Searching crystals that contain copper for a chosen density

We search among 12 crystals that contain copper for one with a density of 5.35 g/cm³ within 0.30 g/cm³, computing one candidate after the other with WC in SIESTA.

Each candidate comes with a known mean atomic mass, listed below.

```
candidate            mean atomic mass (u)
Cu3Au (Cu3Au type)                   96.9
Cs2ScCuBr6 (P4/mmm)                  85.4
Li2CuSb (F-43m)                      49.8
NaCuO (P4/mmm)                       34.2
Cu4Pt (R-3m)                         89.9
NiCu2Ag (R-3m)                       73.4
CuPdSn2 (Pnnm)                      101.8
ZnCu2SiS4 (I-4)                      43.6
AlNiCu (P3m1)                        49.7
NiCu4AgSn2 (Pm)                      82.3
AlCu2Mo (F-43m)                      62.5
CuBi (NiAs type)                    136.3
```

For crystals that contain copper, earlier results link a higher mean atomic mass mostly to a higher density. We pick candidates with this in mind.

1. A first calculation for Cu4Pt yields 12.09 g/cm³.
2. Too high, so we turn to a lower mean atomic mass and pick NaCuO (34.2 u). The result is 4.09 g/cm³.
3. A linear estimate from the last two results suggests a mean atomic mass of roughly 43.0 u. The closest remaining candidate is ZnCu2SiS4 (43.6 u), which yields 4.09 g/cm³.
4. Too low, so we turn to a higher mean atomic mass and pick Li2CuSb (49.8 u). The result is 5.29 g/cm³.

This meets the target 5.35 g/cm³, so this crystal is the one we look for. The search ends after four runs.